Which of 14 crystals that contain boron reaches an effective electron mass of 0.739 mₑ, within 0.030 mₑ? We compute candidates one by one using PBE+D3(BJ) in VASP.

Earlier calculations give the band gap for each candidate, listed in the table below.

```
candidate	band gap (eV)
B6PN5 (P-6m2)	0.5
InB6N7 (Fmm2)	2.9
AlB3P2N2 (Pmm2)	0.6
AlB3PN3 (Cm)	1.2
Ga2B4P3N3 (Amm2)	0.7
AlB4N5 (Fmm2)	2.6
AlGa2BAs4 (Pm)	0.5
AlGa2B3N6 (P-6)	2.6
AlB7N8 (Amm2)	2.2
GaB5P2N4 (Cm)	0.7
BAs (zinc blende)	1.2
BPO4 (I222)	6.0
InB3N4 (P-43m)	3.4
AlB2N3 (Amm2)	2.3
```

Among crystals that contain boron, a larger band gap mostly goes with a larger effective electron mass, according to earlier results. The search uses this to pick candidates. We begin the search at AlGa2BAs4, which yields 0.210 mₑ. That is too low, so we move to a crystal with a larger band gap: InB3N4, at 3.4 eV. It gives 0.903 mₑ. Above target, so a smaller band gap is next: AlB2N3 (2.3 eV) gives 0.729 mₑ. That matches 0.739 mₑ, and the search ends with this crystal after three runs.